We looked for the number of layers that brings the electron affinity of SnSe (Pnma) to 3.450 eV, with a tolerance of 0.020 eV, using HSE06@PBE in GPAW. Before these calculations, the crystal structures had been relaxed with rev-vdW-DF2. The calculations could be done at 1, 2, 3 and 4 layers only.

The first run, at 1 layer, gives 3.142 eV.

The value from the first run, at the extreme setting, was too low. With only one direction left to go, we moved on to 3 layers. This run gave 3.438 eV.

This is close enough to 3.450 eV, and we are done after two runs.